This section determines the biaxial strain in the (001) plane at which CaHf2O5 (Cmcm) attains an in-plane stress of 2.21 GPa, within 0.50 GPa, using LDA calculations carried out in VASP 6.6.1. Calculations are available at -1.5, -0.75, +0.75 and +1.5 % and at no other settings.

Starting at −1.5 % gives a value of −4.92 GPa.

With the current result too low, the next step follows from the fact that more stretching needs more tensile stress. That step is −0.75 %, and its value is −2.43 GPa.

A straight line through the last two runs reaches the target at about +0.65 %. The nearest available setting is +0.75 %, which gives 2.39 GPa.

The search ends here. At +0.75 % the value is 2.39 GPa, close enough to 2.21 GPa, and three runs were made in all.